Target density of states near the Fermi level for Ti (hcp): search over thickness of a film with (0001) faces

Task: find the thickness of a film with (0001) faces at which the density of states near the Fermi level of Ti (hcp) reaches 1.433 states/eV per atom, within 0.030 states/eV per atom. Each run calculates the density of states near the Fermi level with PBEsol in SIESTA 5.4.2. Calculations can be run at 4.6, 9.2, 13.7 and 18.3 Å and at no other settings.

Run 1 at 18.3 Å: 1.331 states/eV per atom.

The first run was made at an end of the range, and its value falls short of the target. This leaves settings on one side only, and 9.2 Å, run next, gives 1.678 states/eV per atom.

The target lies between the results at 9.2 Å and 18.3 Å, so the next run is at 13.7 Å, between them. It gives 1.438 states/eV per atom.

With this result inside the tolerance, the search for 1.433 states/eV per atom is complete.

Each run from this workflow appears below, in the sequence in which it was made.

```
thickness (Å)  DOS within 0.2 eV of the Fermi level (states/eV per atom)
18.3                                                               1.331
9.2                                                                1.678
13.7                                                               1.438
```